We want to find the pressure at which RbZr2InO6 (I-42m) attains a minimum direct gap of 1.767 eV, to within 0.008 eV. This is done with a series of calculations using revTPSS in VASP 6.6.1. Before these calculations, the crystal structures had been relaxed with a different method, namely PBE. The calculations, however, can only be carried out at 0, 2, 4 and 6 GPa, and at no other settings.

We begin at 0 GPa, where the calculation yields 1.712 eV. With the first setting at the end of the range giving a value that is too low, there is only one direction left in which to look. The search therefore continues with 4 GPa, which yields 1.825 eV. If the last two results are joined by a straight line, the target falls at about 1.9 GPa. The closest setting on offer is 2 GPa, which gives 1.769 eV. This meets the target of 1.767 eV within the tolerance, and so the search is finished.

To close this part, the table below summarizes every run in the sequence in which it was carried out.

| pressure (GPa) | minimum direct gap (eV) |
|---|---|
| 0 | 1.712 |
| 4 | 1.825 |
| 2 | 1.769 |